The search covers 10 crystals of space group P-6m2. For each candidate, VASP calculates the density with r2SCAN. The target is 9.4 g/cm³, with a tolerance of 0.3 g/cm³. Each candidate's mean atomic mass is available before the search starts. The values are as follows.

| candidate | mean atomic mass (u) |
|---|---|
| Al6CuIr | 52.2 |
| Nb4VC2N3 | 48.9 |
| BaSrCo2O6 | 43.9 |
| Pt4GeSn | 161.9 |
| Sc5Al3N8 | 26.1 |
| MgIn2SnO6 | 46.9 |
| Cu3Au3Sn2 | 127.4 |
| WMo6C7 | 60.3 |
| Co3Mo | 68.2 |
| Y2ScAlO6 | 34.6 |

In earlier results for crystals of space group P-6m2, the mean atomic mass and the density mostly rise together. Candidates with a higher mean atomic mass are therefore expected to have a higher density. This guides the choice.

1. Candidate one is Al6CuIr. It yields 5.7 g/cm³.
2. The result lies below the target. The search moves to a higher mean atomic mass. The next candidate is Co3Mo, with 68.2 u. It yields 9.4 g/cm³.

The target of 9.4 g/cm³ is met by this crystal. The search stops after two runs.